### Finding the number of layers that gives AuBr (P4_2/ncm) a chosen minimum direct gap

The aim here is a minimum direct gap of 3.640 eV for AuBr (P4_2/ncm), to within 0.020 eV, by adjusting the number of layers. Each trial is a calculation with PBE0@PBE in GPAW 26.7.0. Before these calculations, each structure was relaxed with another method, PBE+D3(BJ). Only the following settings can be computed: 1, 2, 3 and 5 layers.

A first calculation at 5 layers yields 3.173 eV. The first run already used a setting at one end of the available range, and its result came out too low. That leaves only settings on one side to try, so the next run uses 2 layers. It gives 3.336 eV.

The last step went the right way but not far enough, so the next run is at 1 layer, further on. It gives 3.631 eV. The value now falls within the accepted range around the target, so the search is complete after three runs.